## Finding the biaxial strain in the (001) plane that gives Ga3In5O12 (P1) its target density

Task for Ga3In5O12 (P1): tune the biaxial strain in the (001) plane until the density hits 6.86 g/cm³, within 0.01 g/cm³. All runs use PBE in VASP. We can run the calculations only at -1, 0, +1 and +2 %.

We start at 0 % and get 6.99 g/cm³. The value so far is too high. Since stretching a crystal usually lowers its density, the next run moves to +1 %, which gives 6.93 g/cm³. The linear estimate from the last two runs points to +2.2 %. We run at +2 %, the closest setting we have, and get 6.86 g/cm³. The value is close enough to 6.86 g/cm³, so the search closes after three runs.